Which of 10 crystals of space group Cm has an effective hole mass of 1.2 mₑ, within 0.1 mₑ? The effective hole mass is calculated for one candidate at a time with GLLB-SC in GPAW 26.7.0. The geometries come from a prior relaxation with PBEsol, a method other than the one used for the properties. For each candidate, the table lists the band gap obtained in earlier calculations.

| candidate | band gap (eV) |
|---|---|
| Si5PbC6 | 1.517 |
| Zn5HgTe5S | 1.111 |
| Ge5Te2Se2S | 0.534 |
| TiSn3Se2S6 | 0.809 |
| Al3BN4 | 6.058 |
| Cd6Te5Se | 1.288 |
| AlB3N4 | 7.238 |
| Ga2AsP | 1.669 |
| Al2GaN3 | 5.242 |
| Ge2Bi2Te5 | 0.646 |

For crystals of space group Cm, earlier results suggest that the band gap and the effective hole mass mostly rise together. Candidates with a larger band gap are therefore expected to have a larger effective hole mass.

1. Ge2Bi2Te5 is calculated first, and its effective hole mass is 0.2 mₑ.
2. The value is too low, so the search turns to a larger band gap: AlB3N4, at 7.238 eV, gives 1.3 mₑ.

This value satisfies the tolerance, and the search among the crystals stops with this one.